Here we search for one setting. What pressure brings the volume per atom of InCuO2 (P4mm) to 11.57 Å³? We accept any result within 0.10 Å³. The runs use UPET 0.3.1 with PET-OMat-S. Our choice is limited to 0, 4, 8, 12 and 16 GPa. Any other setting is outside what we can compute.

First try: 0 GPa. This gives 13.45 Å³. So far the value is too high. Since pressure lowers the volume per atom, the search moves to 4 GPa. That run gives 12.23 Å³. A linear estimate from the last two runs puts the target near 6.2 GPa. We take the closest setting we have, 8 GPa. The result is 11.63 Å³. Target met. At 8 GPa the result is 11.63 Å³. The search took three runs in all.